The question is at which pressure the minimum direct gap of AsF5 (I4/m) reaches 3.80 eV. A tolerance of 0.01 eV is allowed. Calculations with PBE+D3(BJ) in VASP 6.6.1 answer it. The search is limited to the settings 0, 0.5, 1, 1.5 and 2 GPa.

First run: at 0 GPa, the value is 3.78 eV. An extreme setting was tried first. The value there is too low. Only one direction is left open. Setting 1 GPa is run next. It yields 3.82 eV. From the last two runs, a straight line gives about 0.50 GPa. We take 0.5 GPa, the nearest setting. It returns 3.80 eV. The result is close enough to 3.80 eV. No further run is needed.